# Selecting among crystals of space group Im-3m by their volumes per atom

Using VASP at the PBE level, I search 10 crystals of space group Im-3m for a volume per atom of 24.43 Å³, with a tolerance of 0.50 Å³, calculating one candidate at a time.

I use the known mean atomic mass of the candidates, given below, to guide the search.

```
candidate  mean atomic mass (u)
Mg3SnO4                   31.95
VH4                       10.99
ScF6                      22.71
Al4P                      27.78
Al4In                     44.55
Li4Si                     11.17
GaIr4                    167.72
Cd                       112.41
LuBe4                     42.20
Ca3H4                     17.75
```

In earlier results for crystals of space group Im-3m, candidates with a higher mean atomic mass mostly showed a larger volume per atom. I choose the next candidate accordingly.

ScF6 is calculated first and gives 16.50 Å³. Since the value is too low, the next candidate should have a higher mean atomic mass. I take Cd (112.41 u), which yields 29.25 Å³. Too high. A crystal with a lower mean atomic mass comes next, namely Al4In at 44.55 u, which gives 24.54 Å³. The value agrees with 24.43 Å³ within the tolerance, so this crystal is the answer to the search.